Goal: a volume per atom of 18.5 Å³, within 0.3 Å³, among 10 crystals that contain copper. Method vdW-DF-C09, program SIESTA, one crystal per run.

Table of candidates with mean atomic mass, known in advance:

```
candidate             mean atomic mass (u)
V2CuHO6 (R3)                         26.24
Zn3CuO4 (Pm-3m)                      40.46
Al3Cu2Rh (P4/mmm)                    51.82
In2Cu3Sb (Amm2)                      90.34
NiCu4Ag2 (I4mm)                      75.52
Al3Cu2Ir (Fmm2)                      66.71
Al8CoCuRh2Ru4 (Cmmm)                 59.28
CuBiO2 (Immm)                        76.13
Al2Cu (I4/mmm)                       39.17
Ba2CuSb2O6 (I4/mmm)                  61.61
```

Among crystals that contain copper, those with a higher mean atomic mass have mostly had a larger volume per atom in earlier results, so the search uses mean atomic mass as a guide.

1. Run 1, Ba2CuSb2O6: volume per atom 15.9 Å³.
2. This is too low, so the next candidate has a higher mean atomic mass: NiCu4Ag2, with 75.52 u. It gives 12.7 Å³.
3. Away from the target with NiCu4Ag2, contrary to what mean atomic mass suggested. Continuing the search. To bring the result up, In2Cu3Sb is calculated next, with a higher mean atomic mass of 90.34 u. It gives 18.3 Å³.

This crystal fits. No further candidates checked.